Calculations with PET-OMat-S in UPET are used to determine the biaxial strain in the (0001) plane at which Ga6AsP2N3 (P3m1) has an in-plane stress of 4.3 GPa, within 0.4 GPa. Calculations are available only at -2.4, -1.2, +1.2 and +2.4 %, so the question can be answered only for these settings.

The first run, at −1.2 %, gives −2.3 GPa. As the result is too low and more stretching needs more tensile stress, the search moves to +2.4 %. That run gives 4.1 GPa. That value is acceptable, and the search is complete.